At which pressure does the lattice parameter c of H2C6S2I2O (P-1) come to 9.62 Å, within 0.03 Å? Calculations with optPBE-vdW in VASP 6.6.1 give the answer. Calculations are available only at the following settings: 0, 1.5, 3 and 4.5 GPa.

The search begins with a run at 3 GPa. The result is 9.54 Å. At this point the result is too low. It is known that pressure usually shortens the lattice parameters. The search therefore continues with 1.5 GPa, and the value becomes 9.68 Å. The target of 9.62 Å lies between the results for 1.5 GPa and 3 GPa, two neighbouring settings, and neither comes close enough. The best available is 1.5 GPa at 9.68 Å. Interpolating linearly between them puts the target at roughly 2.1 GPa.